# Ga2AsP (R3m): minimum direct gap as a function of pressure

The aim was to find the pressure at which the minimum direct gap of Ga2AsP (R3m) reached 1.78 eV, within 0.01 eV. This was determined by calculations with GLLB-SC in GPAW. These calculations were performed on structures relaxed in advance with r2SCAN. No settings other than 0, 0.5, 1, 1.5 and 2 GPa could be used for the runs.

The search began at 1 GPa, where the result was 1.89 eV. The value was above the target. To establish the direction of change, a second run was made at 0 GPa, and it gave 1.78 eV. As this was within the tolerance, the search stopped at that point.